### Finding the pressure that gives CdTe (zinc blende) a target volume per atom

The target is a volume per atom of 32.51 Å³ (within 0.10 Å³) for CdTe (zinc blende). Calculations with r2SCAN in VASP 6.6.1 locate the required pressure. Within this study, simulations are restricted to 0, 1, 2, 3 and 4 GPa.

At 3 GPa, the initial calculation yields 33.09 Å³.

Physical reasoning sets the next step: pressure lowers the volume per atom. As the value is too high, the search continues at 4 GPa and obtains 32.51 Å³. This lies within the tolerance of the target, so the search ends after two runs.